For CdTe (zinc blende), a minimum direct gap of 1.40 eV is targeted, with a tolerance of 0.01 eV. The thickness of a film with (110) faces is varied, and each setting is calculated with PBE in GPAW 26.7.0. Structural relaxation preceded these calculations and was done with PBEsol. The calculations are available only at the following settings: 6.9, 9.2, 11.5 and 13.8 Å.

At 6.9 Å, the result is 1.61 eV. The first run was made at an extreme setting. Its result was too high. This left only the settings on one side as candidates. The next choice was 11.5 Å, which gave 1.40 eV. The target was 1.40 eV, and this result lies within the tolerance. The search therefore ends.